Dependence of the mean nearest-neighbour distance of CaO (rock salt) on share of O replaced by S

For CaO (rock salt), the share of O replaced by S was sought at which the mean nearest-neighbour distance equalled 2.3909 Å to within 0.0200 Å. The mean nearest-neighbour distance was calculated with PBEsol using VASP. Only the settings 0, 25, 50, 75 and 100 % were accessible to the calculations.

A first calculation was carried out at 100 % and gave 2.8196 Å. Because the opening run sat at an extreme of the range and its result exceeded the target, the search continued from the one side left open. Setting 50 % was tried next and yielded 2.6435 Å. Continuing in the same direction, the next calculation was carried out at 0 % and gave 2.3880 Å. The value was within the tolerance, so the search concluded after three runs. Interpolation between the runs indicated that exactly 2.3909 Å would be reached at about 0.6 %.